Choosing the share of As replaced by P for a set lattice parameter c in AlInAs2 (P-4m2)

At which share of As replaced by P does the lattice parameter c of AlInAs2 (P-4m2) reach 5.881 Å, within 0.010 Å? Calculations with PBEsol in VASP 6.6.1 answer this. The available settings are limited to 0, 25, 50, 75 and 100 %.

At 100 %, the first calculation gives 5.666 Å. The first run used an end setting. Its result is too low. So the remaining candidates all lie on one side. The run at 75 % comes next. It yields 5.716 Å. The direction was right, but the step was too small. The next run is at 50 % and gives 5.773 Å. The linear estimate from the last two runs is about 3 %. The next run uses the nearest available setting, 0 %, and gives 5.878 Å. This matches the target of 5.881 Å within the tolerance. The search stops here.